Selecting a crystal with a target band gap from crystals that contain tin

This section seeks, among 10 crystals that contain tin, a crystal whose band gap equals 1.343 eV to within 0.090 eV, with each candidate calculated in turn using PBE+D3(BJ) as implemented in VASP. The calculations start from crystal structures that had already been relaxed with PBEsol.

The table below lists the candidates together with their mean atomic mass, which is already known.

```
candidate	structure	mean atomic mass (u)
SiSn3	P3m1	96.1
SnSiO4	P2	35.1
MgSnO3	R-3	38.2
Ca2AgSn	Amm2	76.7
Cu3Sn	P6_3/mmc	77.3
GeSn2Pb3	Imm2	155.3
GeSn2C	R3m	80.5
KLaSn2O6	P4/mmm	51.1
SnC	wurtzite	65.4
MgSnO3	Cm	38.2
```

Earlier results for crystals that contain tin show that those with a higher mean atomic mass mostly have a smaller band gap, and this trend guides the choice of candidates.

The first candidate is GeSn2C, and its band gap is calculated to be 0.000 eV. This falls short of the target, and the search therefore turns to a crystal with a lower mean atomic mass, namely SnSiO4 (35.1 u). Its result is 2.255 eV. A linear estimate from the two latest results gives a mean atomic mass of about 53.5 u for the target, and KLaSn2O6, which at 51.1 u comes nearest among the remaining crystals, gives 1.508 eV. The last two results, joined by a straight line, point to a mean atomic mass of about 54.6 u. The search therefore continues with SnC, whose mean atomic mass of 65.4 u is the closest among those left, and obtains 1.021 eV. Across the four runs carried out, no crystal met the requirement. The guiding rule and the values already obtained indicate that the desired mean atomic mass should lie between 51.1 u and 65.4 u, and because none of the untried candidates falls inside these bounds, the search was brought to an end. The nearest value was found for KLaSn2O6, namely 1.508 eV.